I have 10 crystals of space group C222 that contain silicon to choose from, and I want one with a mean nearest-neighbour distance of 2.450 Å within 0.040 Å. I compute the mean nearest-neighbour distance for one candidate at a time, with LDA in SIESTA.

For every candidate I already have the mean atomic mass, given in this table.

```
candidate,mean atomic mass (u)
Ti3TaSi8,46
Ti3NbSi8,38
Hf2TiSi6,64
HfSi2O6,37
Ti2VMoSi8,39
Ti3VSi8,35
TiNb2Si6,45
ZrSi2O6,27
Si2GeO6,25
TiTa2Si6,64
```

Earlier results for crystals of space group C222 that contain silicon show that those with a higher mean atomic mass mostly have a larger mean nearest-neighbour distance, and I used this to guide my choice.

I started with Ti3TaSi8. Its mean nearest-neighbour distance comes out as 2.511 Å. Above target, so the next candidate is TiNb2Si6, with a lower mean atomic mass of 45 u. It gives 2.546 Å. The result for TiNb2Si6 moved away from the target, against the rule of thumb, so the mean atomic mass is not all that counts. I continue the search. Since the result is too high, I moved to Ti2VMoSi8, whose mean atomic mass is lower at 39 u. The result is 2.477 Å. This crystal meets the target of 2.450 Å, and I stopped the search here.